Finding the biaxial strain in the (001) plane that gives BeSe (zinc blende) a chosen mean nearest-neighbour distance

Using PBEsol in Quantum ESPRESSO, we vary the biaxial strain in the (001) plane for BeSe (zinc blende) until its mean nearest-neighbour distance comes to 2.2123 Å, within 0.0010 Å. Keep in mind that runs can be done only at -2.25, -1.5, -0.75 and 0 %.

Starting at 0 %, we get 2.2185 Å. So far the result is too high, and stretching a crystal usually moves its atoms apart. That points to -1.5 % as the next setting. It gives 2.2055 Å.

From the last two runs, a linear estimate places the target at about -0.72 %. At -0.75 %, the nearest available setting, we obtain 2.2120 Å. That is within the tolerance, which ends the search after three runs.